To find the strain along [1-100] under uniaxial stress that brings the transverse strain of Si (P6_3/mmc) to 0.101 % (tolerance 0.020 %), we ran a series of PW91 calculations in GPAW. Only the settings -1, -0.5, +0.5 and +1 % are accessible in the present set of runs.

Our initial setting of -1 % gives 0.188 %. At this stage the result was too high. It is known that a crystal that is stretched in one direction usually shrinks across it, so +0.5 % was chosen next, giving -0.091 %.

A straight line through the last two runs reaches the target at about -0.53 %. The nearest available setting, -0.5 %, gives 0.093 %. Since this result is within the tolerance, no further runs were needed. In total, the search took three runs.

In the following table, the runs are collected in the order in which they were carried out.

| strain (%) | transverse strain (%) |
|---|---|
| -1 | 0.188 |
| 0.5 | -0.091 |
| -0.5 | 0.093 |